At which pressure does the density of Th2BiN2 (I4/mmm) reach 10.20 g/cm³, within 0.03 g/cm³? We answer this with calculations using SCAN in VASP 6.6.1. For this question, the set of allowed settings is fixed: 0, 1, 2 and 4 GPa.

Run 1 is at 0 GPa and gives 10.06 g/cm³. The next run uses 1 GPa and gives 10.19 g/cm³. This choice follows from two facts: the value so far is too low, and pressure raises the density. This lies within the tolerance around the target, and the search is complete after two runs.